I looked for the pressure that brings the lattice parameter c of Al7CoCu4 (Cmm2) to 8.331 Å, within 0.020 Å, using PBEsol in VASP 6.6.1 and trying one setting after another. Bear in mind that the calculations can be set up at 0, 4, 8 and 16 GPa and at no other settings.

The first run, at 0 GPa, gave 8.514 Å.

The value so far was too high, and since pressure usually shortens the lattice parameters, the next setting had to lie on the side that corrects this. I chose 4 GPa, which gave 8.410 Å.

A linear estimate from the last two runs gives roughly 7.0 GPa, and since 8 GPa is the nearest available setting, I ran that and obtained 8.320 Å.

Since this lies within the tolerance, the search was complete after three runs.